**Which of the crystals of space group I4mm has the desired mean nearest-neighbour distance?**

Which of 8 crystals of space group I4mm has a mean nearest-neighbour distance of 2.5644 Å, within 0.0300 Å? To find out, the mean nearest-neighbour distance is calculated for one candidate at a time with PBEsol in GPAW. Each candidate's mean atomic mass, known beforehand, appears in the table that follows.

```
candidate	mean atomic mass (u)
TiTaWC3	75
HfCrAlN3	50
HfSnPb2O6	81
InCuSn	99
GaAgSn	99
AlCuSn	70
GaCuSn	84
VSiGe	51
```

In earlier results for crystals of space group I4mm, a higher mean atomic mass has mostly been accompanied by a larger mean nearest-neighbour distance. We use this trend to decide which of the candidates to examine.

We start with InCuSn, for which the calculation gives 2.8203 Å. Since the value lies above the target, we turn to a crystal with a lower mean atomic mass, namely GaCuSn with 84 u, and obtain 2.7013 Å. A linear estimate from the last two results places the target at a mean atomic mass of roughly 67 u. Among those left, AlCuSn, with 70 u, is nearest, and its result is 2.6823 Å. Because the last value is too high, the next candidate should have a lower mean atomic mass. VSiGe, at 51 u, is chosen and yields 2.5847 Å. This is within the tolerance around the target of 2.5644 Å, so the crystal sought has been found.